We looked for the biaxial strain in the (111) plane at which the static permittivity of AlN (rock salt) comes to 16.3, give or take 0.3. All runs were done with PBEsol in Quantum ESPRESSO. We only have calculations at -2, -1, 0, +1 and +2 %, so those are the settings to choose from.

We start at 0 %, which gives 18.6.

The target is lower than that, but one point isn't enough to know which way to go. A run at +2 % gives 21.6.

Going by a straight line through the last two runs, the target should be at about -1.5 %. Running at the nearest setting, -2 %, gives 16.4.

It is within the tolerance, so the search is done after three runs.